I am looking for a crystal among 11 crystals that contain molybdenum whose maximum zone-centre phonon frequency without LO shift is 467 cm⁻¹, give or take 20 cm⁻¹. Each candidate is calculated separately with MACE-MPA-0 in MACE. The table below gives the known mean atomic mass of each candidate.

| candidate | mean atomic mass (u) |
|---|---|
| In2Fe3Mo3 (R-3m) | 85.6 |
| RuMo (Pmma) | 98.5 |
| AlNi2Mo (Heusler) | 60.1 |
| Pt3Ir5WMo7 (Pm) | 150.1 |
| WMoB2 (I-4m2) | 75.4 |
| WMoSi2C4 (P3m1) | 48.0 |
| V3Ni8Mo (C2/m) | 59.9 |
| HfMo2CN2 (P-3m1) | 68.4 |
| TaMo7 (C2/m) | 106.6 |
| Ta2CoMo (Heusler) | 129.2 |
| CuAgIrMo (P3m1) | 114.9 |

Earlier results for crystals that contain molybdenum show that those with a higher mean atomic mass mostly have a lower maximum zone-centre phonon frequency without LO shift. This relation guides the choice among the candidates.

1. For TaMo7, the first candidate, I get 244 cm⁻¹.
2. Below the target, so next comes HfMo2CN2, whose mean atomic mass is lower at 68.4 u. It gives 475 cm⁻¹.

That is within tolerance of the target, so this is the crystal the search was for.